The target is a film height of 10.47 Å for GeSnSb4Te8 (single layer), with a tolerance of 0.02 Å. The setting varied is the biaxial strain in its plane. Each run uses PBEsol in GPAW 26.7.0. Calculations could be carried out at 0, +1, +2 and +4 % and at no other settings.

We begin at 0 %. The result is 10.89 Å. Since the first setting lies at one end of the range, a result that is too high leaves only one side open. The search moves to +2 %. This run gives 10.68 Å. A straight line through the last two runs reaches the target at about +4.0 %. The nearest available setting is +4 %. It gives 10.46 Å. This value meets the target of 10.47 Å within the tolerance. The search is complete.